# A target elastic constant C44 among crystals that contain phosphorus

Let's search 9 crystals that contain phosphorus for one whose elastic constant C44 comes to 99.4 GPa, within 4.0 GPa, calculating one candidate at a time with PET-OMAD-S in UPET. We can write down the mean nearest-neighbour distance for each candidate, since earlier calculations already give it:

```
candidate   structure  mean nearest-neighbour distance (Å)
Al2InP2N         P3m1                                2.167
Ga2AsP           P3m1                                2.382
V6PN2            P312                                2.015
Al5SbAs2P2      I-4m2                                2.437
TaAgP2           R-3m                                2.583
AlIn3P4          P3m1                                2.475
Al4SbAsP2       P-42m                                2.436
CdSnAsP           R3m                                2.561
TaReMoP3          P-6                                2.443
```

Earlier results for crystals that contain phosphorus show that those with a larger mean nearest-neighbour distance mostly have a lower elastic constant C44, so we use that to choose. We start with TaAgP2, whose elastic constant C44 comes out as 9.3 GPa. The result lies below the target. The next candidate therefore has a smaller mean nearest-neighbour distance, namely Al2InP2N at 2.167 Å, and gives 34.4 GPa. This undershoots. The search turns to V6PN2, whose mean nearest-neighbour distance is smaller at 2.015 Å. The result is 130.5 GPa. So this is where the search ends up after three runs. From the results so far and the rule we used to steer it, the crystal we want should have a mean nearest-neighbour distance between 2.015 Å and 2.167 Å, with 99.4 GPa as the goal. None of the candidates we haven't tried yet falls inside that range. The closest result was for V6PN2, at 130.5 GPa.